Finding the biaxial strain in the (100) plane that gives Si3Ge (P-4m2) a chosen maximum zone-centre phonon frequency without LO shift

For Si3Ge (P-4m2), the question is which biaxial strain in the (100) plane gives a maximum zone-centre phonon frequency without LO shift of 502.44 cm⁻¹, with a tolerance of 1.00 cm⁻¹. The runs use Tersoff in LAMMPS. Calculations are available only at 0, +1.2, +2.4 and +3.6 %.

At 0 %, the first calculation gives 517.97 cm⁻¹. The search began at the end of the range of settings, where the result came out too high. This leaves settings on one side only. With +1.2 % the calculation gives 510.50 cm⁻¹. The last two runs, joined by a straight line, point to about +2.5 %. The nearest setting on offer is +2.4 %. It gives 502.93 cm⁻¹. Since the value is now within the tolerance, no further runs are needed. The search took three runs in all.